Using PBEsol in VASP, we calculate the effective electron mass of 10 crystals of four elements one at a time until one reaches 0.936 mₑ, within 0.020 mₑ.

From earlier calculations, the band gap of each candidate is already known, and the values are listed below.

```
candidate          band gap (eV)
ZnAlNO (Pmc2_1)             1.92
Zr2HfSiO8 (Pmm2)            1.76
Li2GaBiO4 (P-3m1)           0.87
KYSn2O6 (P4/mmm)            1.48
YSc3Al2N6 (Cm)              2.02
MnCdSeS (Cm)                0.87
Zn6CdHgS8 (P3m1)            0.82
LuY2ScO6 (P-6m2)            3.03
Zr2GaTlO6 (Amm2)            1.76
GaB2Sb2As (Imm2)            0.30
```

Earlier results for crystals of four elements show that those with a larger band gap mostly have a larger effective electron mass, and we use this to guide the choice of the next candidate.

The search starts with Zr2GaTlO6, for which the result is 0.426 mₑ.

Since the result is below the target, we turn to a crystal with a larger band gap, namely LuY2ScO6 (3.03 eV). It gives 0.926 mₑ.

The search is thus finished after two runs, since this crystal is the one we set out to find.